The question is which share of Sb replaced by As brings the lattice parameter a of GeBiSbSe4 (single layer) to 4.034 Å, within 0.005 Å. Calculations with PBEsol in CP2K answer it. Runs are possible only at 0, 33.3, 66.7 and 100 %.

Run one is at 66.7 %. It gives 3.973 Å. This undershoots the target. A second setting, 0 %, tests the direction. The result is 4.036 Å. This meets the target of 4.034 Å within the tolerance. The search stops after two runs.